Finding the right biaxial strain in the (100) plane for a chosen mean nearest-neighbour distance in SiSe2 (Ibam)

The goal is a mean nearest-neighbour distance of 2.2997 Å for SiSe2 (Ibam), give or take 0.0005 Å. The question is what biaxial strain in the (100) plane gets there. We use PBE+D3(BJ) calculations in VASP 6.6.1 to find out. Runs were possible at a fixed set of settings only. These were -1.5, -0.75, 0, +0.75 and +1.5 %.

The first run is at +1.5 %. It gives 2.3023 Å. The search tries 0 % next and gets 2.2967 Å. The reason for this choice is simple. The value was too high, and stretching a crystal usually moves its atoms apart. A linear estimate puts the target at roughly +0.80 %. We try +0.75 %, the nearest setting, and get 2.2994 Å. The target is reached, and the search ends after three runs.

The table below lists every run described above, in the order they were made.

```
strain (%)  mean nearest-neighbour distance (Å)
1.5                                      2.3023
0                                        2.2967
0.75                                     2.2994
```